# Finding a crystal of a chosen mean nearest-neighbour distance among crystals that contain calcium

Sought: which of 13 crystals that contain calcium has a mean nearest-neighbour distance of 2.422 Å, within 0.030 Å. The mean nearest-neighbour distance is calculated with PBEsol in GPAW 26.7.0, one candidate at a time.

The mean atomic mass of each candidate is already known and is listed below.

| candidate | structure | mean atomic mass (u) |
|---|---|---|
| CaNiCuP2 | I-4m2 | 44.9 |
| Ca2SbCl | P3m1 | 59.3 |
| CaSc2Sn2 | P4mm | 73.5 |
| CaZn2Pb2 | P4/nmm | 117.0 |
| Sr2CaPbO | P4/mmm | 87.7 |
| SrCaSn | Pnma | 82.1 |
| CaZn2SbN | Pmmm | 61.3 |
| CaBi2 | Cmcm | 152.7 |
| Ca4GeBr4 | P-43m | 61.4 |
| CaZn2Si2 | P4/nmm | 45.4 |
| CaZnSeS | P3m1 | 54.1 |
| Ca2Si2AsP2Cl3 | Cm | 38.0 |
| Ca2MgTe3 | P-3m1 | 81.2 |

Previous results for crystals that contain calcium indicate that a higher mean atomic mass mostly comes with a larger mean nearest-neighbour distance. Candidates were chosen with this in mind.

The search starts with SrCaSn, for which a mean nearest-neighbour distance of 3.255 Å is obtained.

Above target, so the next candidate has a lower mean atomic mass: Ca2Si2AsP2Cl3 at 38.0 u, giving 2.400 Å.

This crystal meets the target. The search was completed in two runs.